**Screening crystals of space group R32 for a target effective electron mass**

We search 9 crystals of space group R32 for an effective electron mass of 0.352 mₑ, allowing 0.010 mₑ. The candidates are calculated one after another with LDA, using SIESTA. We begin from earlier calculations, which give the following band gap for the candidates.

```
candidate,band gap (eV)
AlGaS3,1.24
YInO3,2.58
SrSc2B2O7,4.50
AlInS3,1.45
YTlO3,1.09
YAlO3,4.11
ScInO3,2.85
ZnSnO3,1.11
AlInO3,2.54
```

The choice is guided by earlier results for crystals of space group R32, in which a larger band gap mostly comes with a larger effective electron mass.

The first candidate is YAlO3, with an effective electron mass of 0.508 mₑ.

Too high. A smaller band gap should help, so the next candidate is ScInO3, with a band gap of 2.85 eV. It gives 0.349 mₑ.

Since this result lies within the tolerance, this crystal is the one sought.